To find the biaxial strain in the (010) plane for which the density of Bi3SbTe4Se2 (Pm) equals 7.211 g/cm³ within 0.020 g/cm³, we run a series of PET-MAD-S 1.6+D3(BJ) calculations in UPET 0.3.1. The calculations are limited to a fixed set of settings, namely -2, -1, 0, +1 and +2 %.

Our first run is at 0 % and gives 7.314 g/cm³.
It is well established that stretching a crystal usually lowers its density. With the current value too high, the sensible next choice is +1 %, and it yields 7.208 g/cm³.
This is close enough to the target of 7.211 g/cm³, within the tolerance, and the search ends after two runs.
If we interpolate between the runs, the point where the result equals 7.211 g/cm³ lies near +0.97 %.